**Screening point defects in crystals that contain silicon for a target maximum gap near the Fermi level**

Calculations with PBEsol in VASP 6.6.1 are carried out on 17 point defects in crystals that contain silicon, one at a time, to find one with a maximum gap near the Fermi level of 0.4 eV, within 0.1 eV.

For all candidates, the distance to the site's neighbours has already been calculated. The values are collected below.

```
candidate  crystal structure                                                              defect  mean distance to neighbours (Å)
Ba2SiO4                 Pnma                                          Pb-doped, cell of 28 atoms                           2.3708
SiGeN2O                 P2_1                                                             16.7% F                           2.0424
SiGeO4               P-42_1m                                                             12.5% N                           1.8693
Si3SnC4                  R3m  N-doped, −0.5% biaxial strain in the (111) plane, cell of 32 atoms                           1.9790
Zn2SiSnO6             P2_1/c                                          Al-doped, cell of 40 atoms                           1.8976
SiCO4                 I4_1md                                                            12.5% Ga                           1.6995
Mg2SiGeN4                 Pc                                           O-doped, cell of 32 atoms                           2.0027
ZrHfSi2O8              I-4m2                                          Ti-doped, cell of 36 atoms                           1.7754
Hf2Si3C5                P3m1                                           B-doped, cell of 30 atoms                           2.0402
HfSiSn2O8               Cmm2                                          Ga-doped, cell of 48 atoms                           2.0296
HfSiC2                  P3m1                                          Sb-doped, cell of 32 atoms                           2.1490
TiSiO4                  Cmmm                                          Cl-doped, cell of 24 atoms                           2.2284
Hg6Si2O7                C2/m                                                            16.7% Cd                           2.1338
SiB3                    Imma                                          Sn-doped, cell of 32 atoms                           2.1730
Si5Ge                   Imm2                                                              10% As                           2.4301
ScInSi2O7                 C2                                                             7.14% N                           1.6790
MgSiO3                  C2/c                                                             4.17% N                           1.6894
```

In earlier results for point defects in crystals that contain silicon, those with a larger distance to the site's neighbours have mostly shown a smaller maximum gap near the Fermi level. The search makes use of this relation when selecting candidates.

O-doped Mg2SiGeN4 is taken as the first candidate. The calculated maximum gap near the Fermi level is 2.2 eV.

The value lies above the target. The search therefore moves to Pb-doped Ba2SiO4, whose distance to the site's neighbours of 2.3708 Å is larger, and obtains 4.0 eV.

For Pb-doped Ba2SiO4, the value departs from the target rather than approaching it. This indicates that other factors besides the distance to the site's neighbours play a role. The search goes on. Since the result exceeds the target, the next candidate should have a larger distance to the site's neighbours. Si5Ge with 10% As, at 2.4301 Å, is selected and yields 0.4 eV.

This is the crystal that was sought, and the search concludes here.